At what biaxial strain in the (11-20) plane does the mean nearest-neighbour distance of Si3Ge4Sn3 (R3m) reach 2.508 Å, within 0.001 Å? To be settled by revTPSS calculations in VASP. Only 0, +1, +2 and +3 % can be run, and nothing else is available.

Run 1, at 0 %, gives 2.499 Å.

As the value is too low and stretching a crystal usually moves its atoms apart, the search moves to +1 %. This gives 2.508 Å. That meets the target of 2.508 Å within tolerance. No further runs needed.